The goal here is to find the strain along [100] under uniaxial stress at which CdGe2SnO7 (C2) has a volume per atom of 13.426 Å³, within 0.007 Å³. We answer this with MACE-MPA-0, using MACE 0.3.16. The runs can only be made at the following settings: -2, -1, 0, +1 and +2 %.

The first run, at +2 %, gives 13.467 Å³. To correct a value that is too high, we use the fact that stretching a crystal usually gives it more volume. This leads to +1 %, and the run gives 13.430 Å³. This is within the tolerance, so the search ends after two runs.